Calculations with PBEsol in the unnamed plane-wave code are used to find the pressure at which Sr2MnGeO6 (P-3m1) has a mean nearest-neighbour distance of 2.0419 Å. A deviation of up to 0.0010 Å is accepted. The search is limited to the settings 0, 1.5, 3, 4.5 and 6 GPa, since runs are possible there and nowhere else.

Starting at 0 GPa, the calculation gives 2.0620 Å. So far the result is too high. It is known that pressure usually brings the atoms closer together. This points to 1.5 GPa as the next setting, which gives 2.0565 Å.

Drawing a straight line through the last two results puts the target near 5.5 GPa. The next run is at 6 GPa, the nearest setting available, and gives 2.0419 Å. This result is close enough to the target, so no further run is needed.